**Selecting from crystals of three elements by minimum direct gap**

The question is which of 11 crystals of three elements has a minimum direct gap of 1.631 eV, within 0.090 eV. The minimum direct gap is calculated for one candidate at a time with PBE in SIESTA.

Earlier calculations give the formation energy of each candidate, as listed below.

```
candidate,structure,formation energy (eV/atom)
LiNbO3,P4mm,-2.57
Cs6InAs3,P2_1/m,-0.59
Al6GaSb7,I-4m2,-0.19
Sc2AlN3,Immm,-1.81
Zn6TeS5,Cm,-0.70
Pb3Se2S,Immm,-0.61
ZrSnO4,Pmn2_1,-2.45
BaTa2O6,Pbam,-3.08
KLiS,P6_3/mmc,-1.27
Cd5HgTe6,P3m1,-0.38
Zn2TeSe,P3m1,-0.49
```

For crystals of three elements, earlier results point to a link: a higher formation energy usually comes with a smaller minimum direct gap. The search uses this as a guide.

First in line is LiNbO3, whose minimum direct gap is 2.539 eV. Since the result is above the target, the next candidate has a higher formation energy. The choice is Sc2AlN3 (−1.81 eV/atom), which gives 1.617 eV. After two runs, Sc2AlN3 reaches 1.617 eV and so meets the target of 1.631 eV.